The question is which of 10 crystals that contain germanium has a volume per atom of 32.1 Å³, within 0.6 Å³. The volume per atom is calculated with PBE in VASP 6.6.1, one candidate at a time.

Already known for each candidate is the mean atomic mass, listed as follows.

| candidate | structure | mean atomic mass (u) |
|---|---|---|
| Ge3AsN | Pm-3m | 61 |
| CdGe3 | Cu3Au type | 83 |
| Si7Ge | R-3m | 34 |
| Si2Ge | Cmmm | 43 |
| GeBr | rock salt | 76 |
| NiGe3 | P2_1 | 69 |
| Ca2Ge3N | P6/mmm | 52 |
| Ge3N4 | P6_3/m | 39 |
| In2GeO3 | P-4m2 | 58 |
| MgGeSb2 | P-4m2 | 85 |

For crystals that contain germanium, earlier results show that a higher mean atomic mass mostly goes with a larger volume per atom, and this guides the choice.

For Si7Ge, the first candidate, the volume per atom comes out as 20.8 Å³. Since the result is too low, Ge3AsN is taken next, with its higher mean atomic mass of 61 u. It gives 17.6 Å³. For Ge3AsN, the result departs from the target despite the rule of thumb. The mean atomic mass is evidently not the only factor, and the search proceeds. Since the result is too low, MgGeSb2 is taken next, with its higher mean atomic mass of 85 u. It gives 32.5 Å³. The result meets the target of 32.1 Å³ within the tolerance, so this is the crystal sought.